Among 11 films with (110) faces, I looked for one with a work function of 3.4 eV within 0.1 eV, calculating the work function with RPBE in SIESTA for one candidate at a time. From earlier calculations, I compiled the mean nearest-neighbour distance of all candidates, as listed below.

\begin{tabular}{lrrr}
\hline
candidate & crystal structure & film & mean nearest-neighbour distance (Å) \\
\hline
LaMgAg2(110) & – & 10 Å, La at the surface & 2.9947 \\
AgAu(110) & P4/mmm & 10.3 Å & 2.9369 \\
Al3In2Ni5(110) & – & 10 Å, In at the surface & 2.4784 \\
LaMg2Ag4Pb(110) & – & 10 Å, Pb at the surface & 3.0291 \\
Ti3S2O4(110) & – & 8 Å, S at the surface & 1.9767 \\
CaLaMg2Ag4(110) & – & 10 Å, Ca at the surface & 2.9659 \\
Li5Ga6Ru5Si4(110) & – & 11 Å, Si at the surface & 2.5543 \\
WMoSi4(110) & C2/m & 8.9 Å & 2.5706 \\
BSb(110) & zinc blende & 5.5 Å & 2.2874 \\
Zn2NiPt(110) & – & 9 Å, Ni at the surface & 2.5585 \\
Li5Ga6Ru5Ge4(110) & – & 11 Å, Ge at the surface & 2.6023 \\
\hline
\end{tabular}

I chose candidates using a trend seen in earlier results for films with (110) faces: those with a larger mean nearest-neighbour distance mostly have a smaller work function.

My first calculation was for WMoSi4(110), giving 4.8 eV. The value exceeds the target. I therefore chose a candidate with a larger mean nearest-neighbour distance, namely LaMg2Ag4Pb(110) (3.0291 Å), and obtained 3.4 eV. This agrees with 3.4 eV within the tolerance, so no further candidates needed to be examined.